The task is to find, among 11 crystals that contain tungsten, a crystal whose formation energy is 0.41 eV/atom within 0.09 eV/atom. I run PBE in Quantum ESPRESSO 7.5 for one candidate after another. Here is the volume per atom of each candidate, as known from previous calculations.

```
candidate  structure  volume per atom (Å³)
InW3           Fm-3m                17.154
Nb2W3Mo         P3m1                16.593
Li2TiWO6          R3                10.350
W4Mo          I4/mmm                16.041
Al10WMo         P312                15.456
Al3IrW          I4mm                14.690
HfNbWC3         P3m1                11.352
WGeO5           I4mm                16.571
TiRu2W        P4/mmm                14.767
AgW2            Fmmm                16.600
NbWMoSi6        I4mm                14.003
```

To pick candidates, I rely on what earlier results show for crystals that contain tungsten: those with a larger volume per atom mostly have a higher formation energy.

1. My first calculation is for WGeO5, which gives -1.70 eV/atom.
2. Too low. The next candidate should have a larger volume per atom, so I pick InW3 (17.154 Å³), which gives 0.61 eV/atom.
3. From a linear estimate through the last two results, I expect the target near a volume per atom of 17.104 Å³. The closest remaining candidate is AgW2, at 16.600 Å³. It yields 0.43 eV/atom.

This is the crystal I was looking for, so the search ends after three runs.